## Crystals of three elements: identification of a crystal with a specified transverse speed of sound

Among 9 crystals of three elements, a crystal with a transverse speed of sound of 2.34 km/s, within 0.06 km/s, was sought. The transverse speed of sound was calculated for one candidate at a time with SevenNet-l3i5 in SevenNet 0.13.0.

The mean atomic mass of each candidate, known beforehand, is listed below.

| candidate | mean atomic mass (u) |
|---|---|
| Ga3AlN4 (Pm) | 37 |
| Rb4MoS4 (P-43m) | 63 |
| CoNi4Ru3 (P2/m) | 75 |
| YNiSb (half-Heusler) | 90 |
| NbCuO3 (R-3c) | 41 |
| In3Te2S (P-3m1) | 105 |
| TaNbS8 (P422) | 53 |
| MnCdTe2 (P4/mmm) | 106 |
| MgHg2Te3 (I-4m2) | 135 |

Earlier results for crystals of three elements show that those with a higher mean atomic mass mostly have a lower transverse speed of sound. This trend guided the choice of candidates.

The calculation for Ga3AlN4, taken first, yields 4.32 km/s.

Since the value exceeds the target, In3Te2S was taken next because of its higher mean atomic mass of 105 u. The result is 1.60 km/s.

Connecting the last two results by a straight line gives a mean atomic mass of about 86 u for the target. The next candidate, YNiSb (90 u), gives 2.23 km/s.

This is below the target, so a crystal with a lower mean atomic mass was chosen next: CoNi4Ru3, whose mean atomic mass is 75 u. It gives 2.85 km/s.

The search ended without a match. From the results obtained and the selection rule, the target crystal is expected to have a mean atomic mass between 75 u and 90 u, but none of the untried candidates falls in this interval. The closest value was obtained for YNiSb, at 2.23 km/s.